# A set electronic permittivity sought among crystals of two elements

Goal: among 14 crystals of two elements, a crystal with an electronic permittivity of 5.5 (within 0.2). Each candidate was run singly with PBEsol in the unnamed plane-wave code. For each candidate the minimum direct gap had been calculated before. The table gives these values.

| candidate | structure | minimum direct gap (eV) |
|---|---|---|
| Al2O3 | R-3c | 6.030 |
| TiO2 | I4_1/amd | 2.442 |
| ZnS | P6_3mc | 2.121 |
| SiO2 | P3_221 | 6.013 |
| BeTe | zinc blende | 3.606 |
| GaN | wurtzite | 1.875 |
| ZnS | wurtzite | 2.155 |
| SiS2 | P3_221 | 2.414 |
| MgTe | zinc blende | 2.348 |
| La2Se3 | P-3m1 | 1.677 |
| ZrO2 | P4_2/nmc | 4.116 |
| HfO2 | Pca2_1 | 4.559 |
| HgO | P3_221 | 1.559 |
| MgC2 | rutile | 2.754 |

For crystals of two elements, earlier results showed minimum direct gap and electronic permittivity moving in opposite directions: where the minimum direct gap was larger, the electronic permittivity was mostly lower. The candidates were chosen accordingly.

First candidate: Al2O3. Its electronic permittivity came out as 3.3.

Too low, so a crystal with a smaller minimum direct gap was taken next: ZrO2 (minimum direct gap 4.116 eV). It gave 5.6.

That matched the target of 5.5 within the tolerance, and the search among crystals stopped here.